# Finding the share of Ge replaced by C that gives Si3Ge2Sn (Cm) its wanted volume per atom

Calculations with PET-OMat-S in UPET tell us at which share of Ge replaced by C the volume per atom of Si3Ge2Sn (Cm) equals 23.9 Å³ within 0.4 Å³. Only the settings 0, 25, 50, 75 and 100 % are available for a run, and the search stays within them.

The first run, at 100 %, gives 16.2 Å³.

The search starts at the end of the available range, but the value there is too low. As a result, every remaining candidate lies on one side, and 75 % comes next. It yields 17.6 Å³.

The last step goes the right way but not far enough, so we move on to 25 %. It gives 21.4 Å³.

Still not far enough, so the search moves further to 0 %, which gives 23.8 Å³.

The result falls within the tolerance, which completes the search.